Screening crystals of four elements by volume per atom

Calculations with MACE-MPA-0 in MACE 0.3.16 are used to find which of 14 crystals of four elements has a volume per atom of 12.5 Å³, within 0.8 Å³. They are made for one candidate at a time.

For every candidate the mean atomic mass is already known, and the table below lists it.

```
candidate    structure  mean atomic mass (u)
ZrHfNb2O8           P2                 48.63
Mg2BeB2O6         Pnn2                 15.93
Ni3Cu2PdSn2      Pn-3m                 80.88
YTiSO6            P312                 29.43
ScGa3In4N8          Pm                 51.59
SiGe2SnO8           P3                 35.00
MnCoCuPd          Pmm2                 70.96
Y2SbTe2S         P-3m1                 97.81
SnBi2Te2S2       I-4m2                122.28
Eu3Zn6As5P        P31m                 83.58
CaLa2NbO6       P2_1/c                 50.68
La2TiCoS6       P4/mmm                 57.70
Cs2SnI4Br2        Imm2                116.88
Pd3PtSiGe3          Pm                 95.04
```

Earlier results for crystals of four elements show that those with a higher mean atomic mass mostly have a larger volume per atom. This guides the choice of the next candidate.

Starting with Ni3Cu2PdSn2, we find a volume per atom of 14.0 Å³. This is too high, so the next candidate should have a lower mean atomic mass: MnCoCuPd, with a mean atomic mass of 70.96 u. It gives 13.2 Å³. This crystal is therefore the one we were looking for.